Runs at different values of the biaxial strain in the (001) plane were performed with PBEsol in VASP 6.6.1 in order to bring the strain normal to the plane of Pd5PtGe3 (Amm2) to 2.140 %, within 0.400 %. Only the settings -3, -1.5, +1.5 and +3 % could be sampled in the runs.

At +3 %, a value of -3.868 % is obtained. The last value was found to be too low. This points to the side of +1.5 %, because a crystal that is stretched in a plane usually gets thinner across it, and a value of -1.968 % was obtained with that setting. A linear estimate from the last two runs places the target at about -1.7 %. The calculation is therefore performed at -1.5 %, the closest available setting, and yields 2.155 %. This result meets the target within the tolerance. The search was accordingly concluded, three runs having been made in all.